### Screening crystals that contain aluminium for a given value of formation energy

This section searches 15 crystals that contain aluminium for one whose formation energy is −0.7394 eV/atom, within 0.0400 eV/atom. Each candidate is calculated in turn with PET-OMat-S+D3(BJ) in UPET. Values of the volume per atom for all candidates come from earlier calculations and are shown here.

| candidate | volume per atom (Å³) |
|---|---|
| YAl3N4 (P3m1) | 12.09 |
| Al3In3As5P (P3m1) | 25.05 |
| Al4GaInP6 (P3m1) | 21.05 |
| Y2Al3B3N8 (Pm) | 10.18 |
| Al2InP3 (P3m1) | 21.89 |
| Al8Se5S3 (Pm) | 23.45 |
| AlGaIn2P4 (P-42m) | 22.73 |
| Al3AsP2 (Imm2) | 21.04 |
| ScAlGaN3 (P3m1) | 9.67 |
| AlGa6InSb6As2 (Imm2) | 28.18 |
| AlInS3 (R3c) | 19.25 |
| YScAl2N4 (P4mm) | 10.91 |
| Y4AlGaN6 (R3) | 15.19 |
| AlIn3S6 (R3) | 20.74 |
| Al4GaAs4P (R3m) | 22.26 |

In earlier results for crystals that contain aluminium, a higher formation energy is mostly found together with a larger volume per atom. This helps in picking the next candidate. The first result is that of Al3In3As5P: −0.2719 eV/atom. The result lies above the target. The next candidate therefore has a smaller volume per atom: AlInS3, at 19.25 Å³, which gives −0.8943 eV/atom. According to a straight line through the last two results, a volume per atom of about 20.69 Å³ should meet the target. The closest of the remaining crystals is AlIn3S6, with 20.74 Å³, which gives −0.7791 eV/atom. With this, the search has found the crystal it was looking for after three runs.